The question considered here is which of 9 crystals that contain scandium reaches an effective hole mass of 0.459 mₑ to within 0.040 mₑ. Calculations in GPAW with GLLB-SC address it, candidate by candidate. Structural relaxation had been carried out beforehand with r2SCAN+rVV10, and the resulting structures were used without further change. Values of the band gap, obtained in earlier calculations, are available for all candidates and are given below.

<table>
<tr><th>candidate</th><th>structure</th><th>band gap (eV)</th></tr>
<tr><td>Sc2Ge2S5</td><td>P-3m1</td><td>1.487</td></tr>
<tr><td>ScGe2SbSe5</td><td>P3m1</td><td>1.081</td></tr>
<tr><td>ScGeBi3Te7</td><td>P3m1</td><td>1.390</td></tr>
<tr><td>ScGe2SbS5</td><td>P3m1</td><td>1.297</td></tr>
<tr><td>ScPbPCl2</td><td>P-6m2</td><td>2.640</td></tr>
<tr><td>ScGeBi3S7</td><td>P3m1</td><td>1.715</td></tr>
<tr><td>ScGe2SbTe5</td><td>P3m1</td><td>0.783</td></tr>
<tr><td>ScGe2BiTe5</td><td>P3m1</td><td>1.116</td></tr>
<tr><td>ScGeBi3Se7</td><td>P3m1</td><td>1.291</td></tr>
</table>

Earlier results for crystals that contain scandium show that those with a larger band gap mostly also have a larger effective hole mass. This tendency guides the choice of candidates here. The first candidate is ScGe2BiTe5, with an effective hole mass of 0.251 mₑ. To raise the result, a candidate with a larger band gap is selected, namely ScGeBi3Te7 (1.390 eV). It yields 0.321 mₑ. The straight line defined by the last two results reaches the target at a band gap of approximately 1.930 eV. The next calculation is therefore made for ScGeBi3S7, whose band gap of 1.715 eV is closest, and gives 1.285 mₑ. Drawing a straight line through the two most recent results, the target corresponds to a band gap of roughly 1.437 eV. Among the candidates left, Sc2Ge2S5, with 1.487 eV, lies closest, and its calculation gives 0.456 mₑ. The result matches the target of 0.459 mₑ within the tolerance, so this crystal is identified as the one sought.